This search asks which biaxial strain in the (001) plane gives WMoSe2S2 (Pm) a density of 7.712 g/cm³, to within 0.030 g/cm³. Each step is a PBE+D3(BJ) calculation in VASP 6.6.1. We can compute the crystal only at -4.5, -3, -1.5 and 0 %.

The search opens at 0 % with a result of 7.542 g/cm³. So far the result is too low, and physics points the way: stretching a crystal usually lowers its density. The search therefore tries -3 % and obtains 7.885 g/cm³.

A linear estimate places the target around -1.5 %. We take the nearest setting, -1.5 %, and obtain 7.710 g/cm³. That is within the tolerance, so the search stops here.